We search 12 crystals that contain sulfur for a longitudinal speed of sound of 4.10 km/s within 0.07 km/s, running PBE+D3 in CP2K for one candidate after another. Known values of volume per atom from earlier calculations are collected here for all candidates.

| candidate | volume per atom (Å³) |
|---|---|
| CdS (rock salt) | 20.357 |
| Hg3TeSeS (P3m1) | 30.174 |
| Cd3Bi2S2Cl8 (C2/m) | 26.824 |
| Cd4SeS3 (P-43m) | 26.195 |
| GaInS3 (R3c) | 20.396 |
| Cd3TeSeS (P3m1) | 29.494 |
| LiSbS2 (R-3m) | 20.332 |
| Cd2Hg2SeS3 (P3m1) | 26.633 |
| BaSeS (Cc) | 31.317 |
| Ba2S3 (I4_1md) | 29.482 |
| Cd2SeS (P-4m2) | 27.053 |
| TeSO6 (R-3) | 10.131 |

Previous results for crystals that contain sulfur show volume per atom and longitudinal speed of sound moving in opposite directions in most cases, with a larger volume per atom usually paired with a lower longitudinal speed of sound. This guides the selection.

Starting with Cd2SeS, we obtain a longitudinal speed of sound of 3.82 km/s.

The result is below the target. We move to a smaller volume per atom and try Cd4SeS3 (26.195 Å³), which gives 3.96 km/s.

Below the target, so the search turns to a smaller volume per atom. GaInS3, at 20.396 Å³, yields 4.67 km/s.

The search ends here without a match. The results so far and the search rule put the wanted crystal at a volume per atom between 20.396 Å³ and 26.195 Å³, but none of the untried candidates falls in that range. The closest result was that of Cd4SeS3, at 3.96 km/s.